This entry determines, by PET-OMat-S calculations in UPET, the pressure at which CdTe (wurtzite) attains a volume per atom of 35.22 Å³ within 0.08 Å³. Only the settings 0, 0.5, 1, 1.5 and 2 GPa are open to calculation.

A first calculation at 0 GPa yields 36.37 Å³.

I next try 0.5 GPa, because the current value is too high and pressure lowers the volume per atom. The run gives 35.83 Å³.

From the last two runs, a straight line points to about 1.06 GPa. At 1 GPa, the nearest available setting, the result is 35.37 Å³.

The last step went the right way but not far enough, so I go on to 1.5 GPa. It gives 34.95 Å³.

I end the search without a match. Between 1 GPa and 1.5 GPa, two neighbouring settings, the result passes 35.22 Å³, yet both fall outside the tolerance. Of the two, 1 GPa comes closest with 35.37 Å³. Interpolating linearly, I place the target at about 1.18 GPa.